This exercise looks for a band gap of 1.33 eV, within 0.20 eV, among 14 crystals of space group P6_3/mmc that contain oxygen. Candidates are run one after the other with r2SCAN in the unnamed plane-wave code. The mean atomic mass of every candidate is already known and is listed below.

```
candidate,mean atomic mass (u)
LuAuO2,100.98
ZnO,40.69
SrTiO3,36.70
Mg2ZnO3,27.00
SrNiO3,38.86
Ba3BPO3,62.72
Cs2O,93.94
AlAgO2,41.71
LaCuO2,58.61
ScAgO2,46.21
Ba2Mn2As2O,78.63
LiAlO2,16.48
MgO,20.15
InAuO2,85.95
```

The search is guided by earlier results for crystals of space group P6_3/mmc that contain oxygen: where the mean atomic mass is higher, the band gap is mostly smaller.

Starting with LaCuO2, we get 2.75 eV. Since the value is above the target, the next choice is Cs2O, whose mean atomic mass is higher at 93.94 u. The result is 1.24 eV. This crystal meets the target of 1.33 eV, and the search stops here.